## Search over share of S replaced by Se for a target mean nearest-neighbour distance of BiSCl (Pnma)

At which share of S replaced by Se does BiSCl (Pnma) reach a mean nearest-neighbour distance of 2.782 Å, within 0.005 Å? This is determined by calculations with vdW-DF-C09 in SIESTA. The permitted settings are 0, 25, 75 and 100 %. No other values can be requested.

The search starts at 75 %, which gives 2.843 Å.

The result is too high. A second point at 100 % is needed to establish the direction. It gives 2.875 Å.

Fitting a straight line to the last two results puts the target near 27 %. The run at 25 %, the closest available setting, gives 2.795 Å.

The last step moved in the right direction but not far enough. The next run, at 0 %, gives 2.779 Å.

This value meets the target within the tolerance, and the search is finished after four runs.